Using PBEsol in VASP 6.6.1, we looked for the pressure at which the band gap of ZrHfO4 (Pc) equals 4.09 eV to within 0.03 eV. Only the settings 0, 2.5, 5, 7.5 and 10 GPa are available for runs, so the search is limited to these.

Starting from 0 GPa, the result is 3.74 eV. Since the extreme setting we began with gave a value that was too low, the search could only proceed in one direction. Running 2.5 GPa next gave 3.80 eV. Since the last run approached the target without reaching it, we move on to 5 GPa and obtain 3.93 eV. From a straight line through the previous two points, the target should lie at roughly 8.1 GPa. Running at the nearest setting, 7.5 GPa, gives 4.09 eV. With that, the result sits within the tolerance of the target, and the search closes after four runs.